Selecting among films with (11-20) faces by work function

The task is to find, among 10 films with (11-20) faces, a crystal with a work function of 4.80 eV. The tolerance is 0.04 eV. The calculations use PBE in GPAW, one candidate at a time.

For each candidate, earlier calculations provide the mean nearest-neighbour distance. The table collects these values.

| candidate | crystal structure | film | mean nearest-neighbour distance (Å) |
|---|---|---|---|
| Li3GaIn(11-20) | R3m | 9.2 Å | 2.73 |
| MoB2(11-20) | R-3m | 6.0 Å | 1.88 |
| PtTe(11-20) | R-3m | 4.0 Å | 2.49 |
| InHg(11-20) | R-3m | 11.1 Å | 3.09 |
| Zn(11-20) | hcp | 9.2 Å | 2.57 |
| CoCu(11-20) | WC type | 3.7 Å | 2.36 |
| MoP(11-20) | WC type | 14.6 Å | 2.44 |
| LiMnS2(11-20) | R-3m | 3.5 Å | 2.31 |
| TaInS2(11-20) | P-6m2 | 10.0 Å | 2.55 |
| SiGeC(11-20) | P3m1 | 8.3 Å | 1.94 |

Earlier results for films with (11-20) faces help here. In them, mean nearest-neighbour distance and work function mostly move in opposite directions. The choice of candidate follows from this. We start with Zn(11-20). The calculation gives 4.20 eV. The value is too low. We therefore choose a crystal with a smaller mean nearest-neighbour distance. That crystal is SiGeC(11-20), with 1.94 Å. It gives 4.58 eV. This is below the target. A smaller mean nearest-neighbour distance should help. MoB2(11-20) has a mean nearest-neighbour distance of 1.88 Å, and its result is 4.78 eV. The result lies within the tolerance. So this is the crystal sought.